Problem: from 10 crystals of three elements, find a crystal with an elastic constant C11 of 174.3 GPa (tolerance 20.0 GPa). The elastic constant C11 is computed with optB86b-vdW in VASP for one candidate at a time.

Values of mean nearest-neighbour distance, known from earlier calculations, are as follows for each candidate.

```json
[
  {"candidate": "ZrRu3C (Pm-3m)", "mean nearest-neighbour distance (Å)": 2.206},
  {"candidate": "GaAgTe2 (P-4m2)", "mean nearest-neighbour distance (Å)": 2.699},
  {"candidate": "Ca3SnO (Pm-3m)", "mean nearest-neighbour distance (Å)": 2.595},
  {"candidate": "TaMoC2 (P4/mmm)", "mean nearest-neighbour distance (Å)": 2.206},
  {"candidate": "Ru3GaC (Pm-3m)", "mean nearest-neighbour distance (Å)": 2.168},
  {"candidate": "Al2RhOs (Heusler)", "mean nearest-neighbour distance (Å)": 2.596},
  {"candidate": "In4PN3 (P-43m)", "mean nearest-neighbour distance (Å)": 2.248},
  {"candidate": "Al4PN3 (P-43m)", "mean nearest-neighbour distance (Å)": 1.998},
  {"candidate": "HgGeS (P3m1)", "mean nearest-neighbour distance (Å)": 2.791},
  {"candidate": "Sc2InN3 (P-3m1)", "mean nearest-neighbour distance (Å)": 2.260}
]
```

For crystals of three elements, earlier results suggest that a larger mean nearest-neighbour distance usually comes with a lower elastic constant C11, so the choice follows that trend.

The search begins with HgGeS, and the result is 53.3 GPa. The result is below the target. The next candidate should have a smaller mean nearest-neighbour distance, and Al2RhOs (mean nearest-neighbour distance 2.596 Å) gives 388.4 GPa. A linear estimate places the target near a mean nearest-neighbour distance of 2.721 Å. The next candidate is GaAgTe2 (2.699 Å), the closest of those remaining, with a result of 64.8 GPa. Taken together, the results so far and the rule that guided the search place the wanted crystal at a mean nearest-neighbour distance between 2.596 Å and 2.699 Å. None of the untried candidates falls in that range, so the search ends without a match. The closest result was that of GaAgTe2, at 64.8 GPa.